Which biaxial strain in the (110) plane gives Si (diamond) a mean nearest-neighbour distance of 2.381 Å, within 0.004 Å? To find out, we calculate the mean nearest-neighbour distance with Hartree-Fock in VASP at several settings. We can carry out runs at -3, -1.5, 0, +1.5 and +3 % and at no other settings.

We begin at 0 % and obtain 2.373 Å. So far the value is too low. Physics gives a clear hint here: stretching a crystal usually moves its atoms apart. Following that hint, we move to +3 % and obtain 2.393 Å. The last two points, joined by a straight line, reach the target at about +1.2 %. At +1.5 %, the nearest setting, the result is 2.383 Å. This result lies within the tolerance, which completes the search.